Using CP2K 2026.2 with PBE, the density is calculated for one of 12 crystals of space group R-3m after another, until one comes within 0.2 g/cm³ of 6.4 g/cm³. The table below gives the known mean atomic mass for each candidate.

```
candidate  mean atomic mass (u)
Ge2Pb3Se5                   116
ZrNbO4                       41
LaPt2Si                     139
Zr5C2N3                      52
Ti2Ge                        56
AlNi                         43
Ge2Sn3                      100
CoPd                         83
HgAsSe2                     108
AuPt                        196
InAgO2                       64
Nb2SiC                       56
```

The choice here is guided by earlier results for crystals of space group R-3m, where a higher mean atomic mass has mostly come with a higher density. Starting with CoPd, the calculation gives 10.2 g/cm³. Since the result is above the target, a crystal with a lower mean atomic mass comes next. ZrNbO4, at 41 u, gives 6.3 g/cm³. That is close enough to 6.4 g/cm³, which makes this the crystal the search was after.